Problem: at which biaxial strain in the (0001) plane does the volume per atom of Ta4VN5 (P-6m2) reach 10.69 Å³, to within 0.03 Å³? We answer this with r2SCAN calculations in VASP 6.6.1. Keep in mind that calculations are available only at -1.6, -0.8, 0, +0.8 and +1.6 %, so the answer has to be one of these settings.

The first run, at 0 %, gives 10.42 Å³. So far the result is too low. Recall that stretching a crystal usually gives it more volume. Following that, we try +0.8 % next and obtain 10.56 Å³.

A linear estimate from the last two points puts the target near +1.54 %. We take the closest setting, +1.6 %, and obtain 10.70 Å³. The target is met within the tolerance, and the search is complete.